**Screening crystals of space group R3m by elastic constant C44**

Which of 9 crystals of space group R3m has an elastic constant C44 of 70.42 GPa, within 2.00 GPa? I calculate the elastic constant C44 with MACE-MPA-0 in MACE, one candidate at a time. From earlier calculations, I already have the volume per atom for every candidate:

| candidate | volume per atom (Å³) |
|---|---|
| Ni2MoSi3 | 13.89 |
| Al2In3As4P | 26.34 |
| Al2CoCu | 13.32 |
| ScInCdO4 | 14.22 |
| Co2Ni2PtSi10 | 13.78 |
| Nb3Co7Mo3 | 13.14 |
| Al4Ga4AsP3N4 | 16.10 |
| In4As3P | 28.90 |
| Si2GeSn2 | 26.35 |

For crystals of space group R3m, a larger volume per atom has mostly gone with a lower elastic constant C44 in earlier results, and this guided my choice.

1. My first calculation is for Al4Ga4AsP3N4 and gives 36.86 GPa.
2. The last result falls short, so I turn to Nb3Co7Mo3, whose volume per atom of 13.14 Å³ is smaller. This gives 71.26 GPa.

It matches the target of 70.42 GPa, so the search ends with this crystal.